Search over strain along [110] under uniaxial stress for GeO2 (rutile). Goal: static permittivity 13.42 ± 0.07. Each run uses PBEsol in VASP 6.6.1. The available settings are limited to -2, -1, 0, +1 and +2 %.

Starting at 0 %, the calculation gives 13.94. The value is too high, and one run does not show the direction. A second run at +2 % gives 15.15.

From a straight line through the two latest results, the target is expected near −0.9 %. At −1 %, the nearest setting available, the result is 13.63. The step was in the right direction but too small. At −2 %, further along, the result is 13.45. The target is 13.42, and this result is within tolerance. The search ends after four runs.